For ZnCu2SiTe4 (I-42m), we look for the biaxial strain in the (110) plane at which the mean nearest-neighbour distance comes to 2.562 Å within 0.003 Å. All runs use PBEsol and are done in VASP. Runs can be done at -3, -1.5, 0, +1.5 and +3 %, but not at any setting in between or beyond.

Our starting point is 0 %, which gives 2.548 Å. Physics helps here: stretching a crystal usually moves its atoms apart. As the current value is too low, we move to +3 %. The result is 2.578 Å. A straight line through the last two runs reaches the target at about +1.4 %. The nearest available setting is +1.5 %, which gives 2.562 Å. That falls close enough to 2.562 Å, and the search is done.